# Screening of films that contain cadmium for a target band gap

The question addressed is which of 12 films that contain cadmium has a band gap of 0.6 eV, within 0.1 eV. The band gap is calculated one candidate at a time with PBEsol in GPAW. The following table lists the mean nearest-neighbour distance of the candidates, taken from earlier calculations.

```
candidate	crystal structure	film	mean nearest-neighbour distance (Å)
Li2CdGe(110)	Heusler	4.5 Å	2.787
Li2CdAg(100)	F-43m	11.4 Å	2.736
ZnCdSe2(010)	Cm	10.3 Å	2.460
BeCd4Te3Se2(010)	Cm	4.3 Å	2.482
CdPbSeS(11-20)	R3m	4.0 Å	2.570
CdS(10-10)	wurtzite	7.1 Å	2.446
CdSe(10-10)	wurtzite	11.2 Å	2.582
Cd3Te2Se(100)	I-4m2	4.5 Å	2.654
Zn2CdO3(100)	Cmc2_1	10.1 Å	1.957
SrCdF4(11-20)	R-3m	7.9 Å	2.301
CaIn2Cd3Au6(110)	–	7 Å, In at the surface	2.901
CdPbTeSe(11-20)	R3m	8.5 Å	2.728
```

Among films that contain cadmium, a larger mean nearest-neighbour distance has mostly been found together with a smaller band gap in earlier results. The choice of the next candidate is guided by this. A first calculation was made for CdPbTeSe(11-20), giving 0.8 eV. That is too high, so the next candidate should have a larger mean nearest-neighbour distance: Li2CdGe(110), with a mean nearest-neighbour distance of 2.787 Å. It gives 0.0 eV. The linear estimate based on the last two results is a mean nearest-neighbour distance of about 2.743 Å. Since Li2CdAg(100), with 2.736 Å, comes nearest among the remaining candidates, it was chosen, and 0.0 eV was found. The search has been concluded without a match. On the basis of the results obtained so far and the rule used to guide the search, the wanted crystal is expected to have a mean nearest-neighbour distance between 2.728 Å and 2.736 Å, but none of the untried candidates falls in that range. The closest result, 0.8 eV, was obtained for CdPbTeSe(11-20).